Target minimum direct gap for CdTe (zinc blende): search over biaxial strain in the (001) plane

The aim is to find the biaxial strain in the (001) plane at which the minimum direct gap of CdTe (zinc blende) reaches 0.95 eV, within 0.01 eV. This is determined by calculations with SCAN in GPAW 26.7.0. Runs can be performed at 0, +0.5, +1 and +1.5 %, and at no other setting.

Run 1 is made at +1.5 % and gives 0.91 eV. The first run used the extreme setting at one end of the available range, and its value was already too low. Only settings on one side of it could therefore raise the value, and the next run used +0.5 %, which gave 0.97 eV. Linear estimation from the last two runs places the target near +0.83 %. The closest available setting, +1 %, gives 0.94 eV. This lies within the tolerance of the target value, and the search ends here.

The following table summarizes every run described in the text, in the sequence in which it was performed.

```
strain (%)  minimum direct gap (eV)
1.5                            0.91
0.5                            0.97
1                              0.94
```